**Finding the wanted mean nearest-neighbour distance among crystals of space group I-4m2**

We search 11 crystals of space group I-4m2 for a mean nearest-neighbour distance of 2.48 Å, with a tolerance of 0.03 Å. Candidates are calculated one by one using PET-MAD-S 1.6 in UPET. The mean atomic mass needs no new calculation. Its values for all candidates are:

```
candidate,mean atomic mass (u)
InCuAg2,98.5
RbZn2AsS,64.6
Si2Ge3Sn,65.5
Al2BP3,26.3
Hf2TiTaN4,80.2
Al2GaAsN2,37.8
GaGeSbTe4,110.6
Al2GaSb2P,66.4
KMg2AsS,38.9
CaMgNF,24.3
LiLaBi2O7,61.4
```

Earlier results for crystals of space group I-4m2 show that those with a higher mean atomic mass mostly have a larger mean nearest-neighbour distance. This guides the choice of the next candidate. For Al2GaSb2P, the first candidate, the calculation gives 2.54 Å. The value is too high. LiLaBi2O7, with a lower mean atomic mass of 61.4 u, comes next and gives 2.12 Å. We need a higher value and therefore a higher mean atomic mass. The next candidate, Si2Ge3Sn (65.5 u), yields 2.46 Å. This crystal is the one that was looked for, and the search ends.